The question is which of 8 crystals that contain tin has a Young's modulus of 79 GPa, to within 3 GPa. Candidates are calculated one after the other with PET-OMAD-S in UPET. Previous calculations have determined the mean nearest-neighbour distance of all candidates. The table gives these results.

| candidate | structure | mean nearest-neighbour distance (Å) |
|---|---|---|
| Au2HgSnSe3S | Cm | 2.4468 |
| In2Au3Sn | C2/m | 2.7862 |
| TiGeSnC | P3m1 | 2.1829 |
| Cd6Sn2TeSe7 | Pm | 2.8187 |
| Ge4Sn2Pb3C | Imm2 | 2.5772 |
| Si6SnC3 | Cm | 1.9272 |
| Li2AgAuSn2 | P-6m2 | 2.7974 |
| Si9Ge2Sn | Cm | 2.3730 |

In crystals that contain tin, the Young's modulus and the mean nearest-neighbour distance have mostly varied in opposite directions in earlier results. The search relies on this tendency when choosing candidates. The first candidate is Au2HgSnSe3S. Its Young's modulus comes out as 30 GPa. This result is too low. A crystal with a smaller mean nearest-neighbour distance is taken next. This is TiGeSnC, with a mean nearest-neighbour distance of 2.1829 Å, and it gives 77 GPa. This crystal meets the target of 79 GPa within the tolerance. Two runs were needed in total.